We want the thickness of a film with (110) faces at which FeRh (CsCl type) has a density of states near the Fermi level of 0.867 states/eV per atom, give or take 0.007 states/eV per atom, and find it with PBE in VASP 6.6.1. The runs are restricted to 4.3, 8.5, 12.8 and 17 Å. No other settings can be used.

A first calculation at 4.3 Å yields 0.805 states/eV per atom.
With the first run at the end of the available range and its result too low, the search can only move one way. Next is 8.5 Å, which gives 0.862 states/eV per atom.
That is close enough to the target of 0.867 states/eV per atom, and the search stops after two runs.